I looked for a crystal among 9 films with (11-20) faces with an ionisation energy of 5.0 eV within 0.1 eV, calculating one candidate at a time with vdW-DF in SIESTA. Structure relaxation was done earlier, with PBEsol. The band gap for each candidate, from earlier calculations:

```
candidate,crystal structure,film,band gap (eV)
Na3LiS4(11-20),P-6m2,4.3 Å,1.82
GaAlN2(11-20),P3m1,6.3 Å,2.37
AlGaPN(11-20),–,"8 Å, N at the surface",0.22
NaInSe2(11-20),R-3m,7.9 Å,1.93
ZnGeO3(11-20),R-3,5.0 Å,2.23
AlGaO3(11-20),R3c,4.9 Å,2.07
InGaZnO4(11-20),R3m,8.3 Å,1.58
AlGaAsP(11-20),–,"8 Å, As at the surface",1.22
B2PN(11-20),R3m,8.7 Å,0.45
```

For films with (11-20) faces, earlier results show a higher ionisation energy mostly in those with a larger band gap. The search follows this.

I started with InGaZnO4(11-20). Its ionisation energy comes out as 6.2 eV. That is too high, so the next candidate has a smaller band gap: B2PN(11-20), at 0.45 eV. It gives 5.0 eV. That meets the target of 5.0 eV, and the search stops after two runs.